Target: a volume per atom of 20.39 Å³ for In2AgAu (P3m1), within 0.08 Å³. The pressure is varied. Runs use r2SCAN in VASP 6.6.1. Runs are available only at 0, 2, 3 and 4 GPa.

At 0 GPa, the first run gives 21.64 Å³. The value so far is too high. Since pressure lowers the volume per atom, the next setting is 2 GPa. It gives 20.62 Å³. The value moved the right way, not far enough. Going on to 4 GPa gives 20.10 Å³. The last two runs, joined by a straight line, point to about 2.9 GPa. The closest available setting is 3 GPa, which gives 20.35 Å³. That is close enough to 20.39 Å³. Search done after four runs.